**Matching a target effective hole mass within a set of crystals that contain lithium**

We calculate the effective hole mass of 12 crystals that contain lithium one by one with optB88-vdW in SIESTA 5.4.2 until one reaches 2.039 mₑ within 0.090 mₑ. The following table shows the band gap of each candidate, taken from earlier calculations.

| candidate | structure | band gap (eV) |
|---|---|---|
| Li2TaVO6 | R3 | 2.4 |
| Li2ZnSnSe4 | I-4 | 1.3 |
| NaLiAl2O4 | C222_1 | 4.1 |
| LiScH2F2 | R3m | 3.0 |
| LiCl | rock salt | 6.4 |
| Li3AgCl4 | Pm-3m | 1.8 |
| NaLiCrO4 | Cmcm | 2.5 |
| LiScO2 | P6_3/mmc | 3.8 |
| LiInH2F2 | R3m | 2.1 |
| LiLu4AlS8 | F-43m | 1.1 |
| LiBr | wurtzite | 5.0 |
| NaLiSi4N6 | Cm | 4.6 |

The choice follows a trend from earlier results for crystals that contain lithium: where the band gap is larger, the effective hole mass is mostly larger as well.

For the first candidate, LiInH2F2, the calculation yields 0.896 mₑ. The result is too low. A larger band gap points to NaLiAl2O4, with 4.1 eV, and the calculation gives 2.696 mₑ. To bring the result down, we take a crystal with a smaller band gap, namely LiScH2F2 at 3.0 eV. Its result is 1.971 mₑ. This crystal meets the target of 2.039 mₑ, and the search stops.